Task: search 10 crystals of space group Cm that contain carbon for a formation energy of 0.4470 eV/atom within 0.0500 eV/atom, running r2SCAN in VASP 6.6.1 for one candidate at a time. Start from volume per atom, known for each candidate from earlier calculations.

| candidate | volume per atom (Å³) |
|---|---|
| SnGeSiC | 18.30 |
| Si3Ge5C2 | 17.02 |
| Zr3W3C5 | 12.55 |
| Zr2HfMoC2N2 | 12.36 |
| Si3Pb5C2 | 23.67 |
| Si5Ge2Sn2C | 20.68 |
| Si6GeSn3C2 | 18.74 |
| Hf5P3CN | 15.72 |
| Ti2Ta4WC7 | 10.78 |
| Si3Sn5C2 | 20.82 |

Guide: in earlier results for crystals of space group Cm that contain carbon, the formation energy is mostly higher where the volume per atom is larger.

1. We start with Zr2HfMoC2N2: −0.8811 eV/atom.
2. Too low, so the next pick has a larger volume per atom: Si5Ge2Sn2C, 20.68 Å³, giving 0.1848 eV/atom.
3. A linear estimate places the target at about 22.73 Å³ in volume per atom. Of the remaining crystals, Si3Pb5C2 (23.67 Å³) is nearest. Result: 0.4679 eV/atom.

Its value matches 0.4470 eV/atom within the tolerance, so this is the crystal looked for.